I tried to determine the biaxial strain in the (010) plane at which NiSb2 (Pnnm) reaches a volume per atom of 21.432 Å³, allowing a deviation of 0.020 Å³. All runs were done with PBE in VASP. Only -1.5, -1, -0.5 and 0 % could be used as settings in my runs.

I began with a run at 0 %, which gave 21.590 Å³. Because stretching a crystal usually gives it more volume, and my value was too high, I tried −0.5 % next and obtained 21.435 Å³. That is close enough to the target of 21.432 Å³, and the search ended after two runs.